The aim is to find, among 12 crystals that contain thallium, one with a band gap of 0.835 eV, within 0.100 eV. Candidates are calculated one by one with HSE06@PBE in GPAW. Structures had been relaxed with PBEsol before these calculations. The table lists the known mean atomic mass for each candidate.

| candidate | mean atomic mass (u) |
|---|---|
| GaTlTeSe (P4/mbm) | 120.2 |
| Tl3SbS3 (R3m) | 118.7 |
| Mg2AlTlBr8 (Cmmm) | 76.6 |
| LaTa2TlO7 (P4/mmm) | 74.3 |
| InTlBrCl (P4mm) | 108.6 |
| Cs2Tl2I3Cl3 (R3m) | 116.2 |
| CaGaTlN2 (Cm) | 68.4 |
| TlAgGeF6 (F-43m) | 55.4 |
| Li2TlBiCl6 (Fm-3m) | 64.0 |
| RbTlBr4 (P2_1/c) | 101.6 |
| AlTlAsP (R3m) | 84.3 |
| TlBiTeSe (C2/m) | 155.0 |

Among crystals that contain thallium, a higher mean atomic mass has mostly gone with a smaller band gap in earlier results. The choice follows this trend. TlBiTeSe comes first. Its band gap is 0.479 eV. The last result is too low. A lower mean atomic mass points to Tl3SbS3 (118.7 u), which gives 1.750 eV. Above the target. GaTlTeSe has a higher mean atomic mass, 120.2 u, and gives 0.804 eV. This is the crystal that was looked for, so the search ends.